**Matching a wanted band gap among crystals that contain gallium**

The search covers 12 crystals that contain gallium. The goal is a band gap of 1.867 eV, within 0.070 eV. One by one, candidates get an HSE06@PBE calculation in GPAW. The structures themselves were not relaxed here. That was done before, with PBEsol.

We already know the mean atomic mass of all candidates. Here it is.

```json
[
  {"candidate": "Al5GaAs6", "structure": "Cm", "mean atomic mass (u)": 55},
  {"candidate": "AlGa2InAs4", "structure": "I-42m", "mean atomic mass (u)": 73},
  {"candidate": "AlGa6InN8", "structure": "P-42m", "mean atomic mass (u)": 42},
  {"candidate": "Ga4In2AsP5", "structure": "Cm", "mean atomic mass (u)": 62},
  {"candidate": "NbGaPb2O6", "structure": "P4/mmm", "mean atomic mass (u)": 67},
  {"candidate": "Ga4AsP3", "structure": "P-43m", "mean atomic mass (u)": 56},
  {"candidate": "Sr4Ta2AlGaO12", "structure": "P4/m", "mean atomic mass (u)": 50},
  {"candidate": "AlGa2Sb2As", "structure": "P3m1", "mean atomic mass (u)": 81},
  {"candidate": "Ga2In2SeS3", "structure": "Pm", "mean atomic mass (u)": 68},
  {"candidate": "Ga4SbAsP2", "structure": "Pmm2", "mean atomic mass (u)": 67},
  {"candidate": "Ga4SbP3", "structure": "P-43m", "mean atomic mass (u)": 62},
  {"candidate": "Ga5InAs3P3", "structure": "Cm", "mean atomic mass (u)": 65}
]
```

Earlier results give a useful hint, at least for crystals that contain gallium. The mean atomic masses and band gaps mostly move in opposite directions. So a candidate with a higher mean atomic mass likely has a smaller band gap. The search begins with Al5GaAs6. The calculation gives 2.057 eV. That is too high. So the next crystal should have a higher mean atomic mass. We pick Ga4AsP3, with 56 u. It gives 1.903 eV. This crystal is the one that was sought, and the search stops.